## Picking from crystals that contain nitrogen by band gap

Here the task is to find, among 13 crystals that contain nitrogen, a crystal whose band gap is 3.15 eV, with a tolerance of 0.09 eV. Each candidate is calculated separately with revPBE, running GPAW. The geometries used here come from an earlier relaxation with r2SCAN, which is a different method.

Each candidate comes with a known mean atomic mass, given in this table.

| candidate | structure | mean atomic mass (u) |
|---|---|---|
| NaNO3 | R-3c | 17 |
| Ta3NbN4O4 | Cm | 63 |
| Hf3CN2 | P6_322 | 96 |
| Ta6NbSbN8O8 | P1 | 64 |
| B3P2N | Imm2 | 18 |
| Sn3N4 | P6_3/m | 59 |
| Ta2WMoCN | Pm | 111 |
| TaNb2N3 | P-62m | 68 |
| Sr2N | R-3m | 63 |
| Ta2W4CN5 | P3m1 | 98 |
| TaCuN2 | R-3m | 68 |
| Y3Sc4N7 | Cm | 39 |
| Ta2Mo2CN | P2/m | 97 |

Earlier results tell me that, for crystals that contain nitrogen, the band gap mostly goes down when the mean atomic mass goes up. This guides which candidate I try next.

I start with Ta3NbN4O4, whose band gap comes out at 2.06 eV. Too low, then. I move to Y3Sc4N7, whose mean atomic mass is lower at 39 u, and get 0.15 eV. With Y3Sc4N7 the value went the wrong way, contrary to the rule of thumb. Clearly the mean atomic mass does not decide everything, and the search continues. Since the value lies below the target, I choose a crystal with a lower mean atomic mass. This is NaNO3 (17 u), which gives 3.15 eV. The result lies within the tolerance of the target, which makes this the crystal I wanted.